Suppose we need a crystal with a density of 6.351 g/cm³, within 0.100 g/cm³, and we have 12 crystals that contain lanthanum to choose from. The density is calculated with PBEsol in VASP 6.6.1, one candidate at a time.

To guide the search, we use the mean atomic mass, which is already known for every candidate and is listed in the following table.

| candidate | mean atomic mass (u) |
|---|---|
| LaSc5Al2O12 (Cm) | 30 |
| LaYN2 (P4/nmm) | 64 |
| La3Y (Cu3Au type) | 126 |
| KLaZrTiO6 (P2/m) | 41 |
| Li3La2YO6 (C2/m) | 40 |
| Li3La (Cu3Au type) | 40 |
| La2AlFeO6 (R-3m) | 46 |
| LaScO3 (P2/m) | 46 |
| Rb2LaAgCl6 (Fm-3m) | 63 |
| LaAsP2 (C2/m) | 69 |
| LaMnO3 (Pnma) | 48 |
| NaLaMoO5 (P4/nmm) | 42 |

For crystals that contain lanthanum, earlier results suggest that a higher mean atomic mass usually goes together with a higher density. This gives us a useful hint about which candidate to try next.

A first calculation for NaLaMoO5 gives 4.453 g/cm³. This is too low, so we next try a crystal with a higher mean atomic mass: LaAsP2, whose mean atomic mass is 69 u. It gives 5.559 g/cm³. To bring the value up toward the target, we pick a crystal with a higher mean atomic mass, namely La3Y with 126 u. It yields 6.288 g/cm³. With this result we have found the crystal we were after, and no further calculations are needed. In total, the search for 6.351 g/cm³ took three runs.